### Volume per atom search among crystals that contain yttrium

Task: find which of 14 crystals that contain yttrium has a volume per atom of 15.6 Å³, within 0.4 Å³. Volume per atom calculated one candidate at a time with PBEsol in the unnamed plane-wave code. Mean atomic mass is available for every candidate:

```
candidate             mean atomic mass (u)
Y2Cu2SeSO2 (Imma)                       56
YNiBi (half-Heusler)                   119
YGa3 (Cu3Au type)                       75
YCuS2 (Pnma)                            54
YS (rock salt)                          60
LuY3O6 (Cm)                             54
Y4Se3 (R-3m)                            85
Y3Sc4GaN8 (Pmmm)                        39
Y3N2 (R-3m)                             59
YSc2InN4 (I-4m2)                        44
YAlO3 (I4/mcm)                          33
YGa2 (P6/mmm)                           76
YInCO (P6_3mc)                          58
Y2Sc4O9 (R3)                            33
```

Among crystals that contain yttrium, those with a higher mean atomic mass have mostly had a larger volume per atom in earlier results, so the search uses mean atomic mass as a guide.

The first candidate, Y3Sc4GaN8, gives 12.2 Å³. Below target, so higher mean atomic mass next: Y2Cu2SeSO2, mean atomic mass 56 u, gives 15.2 Å³. This is the crystal sought. Search closed.